This search looks for the strain along [001] under uniaxial stress at which the volume per atom of Ag2O3 (Fdd2) hits 13.342 Å³ to within 0.007 Å³, using PBE as implemented in VASP 6.6.1. Runs are possible only at 0, +0.8, +1.6 and +2.4 %.

At 0 % the result is 13.198 Å³. The value so far is too low. Since stretching a crystal usually gives it more volume, the next setting to try is +0.8 %, which gives 13.247 Å³. A linear estimate from the last two runs points to about +2.35 %. We run at the closest available setting, +2.4 %, and get 13.346 Å³. That meets the target of 13.342 Å³ within the tolerance, so no further runs are needed.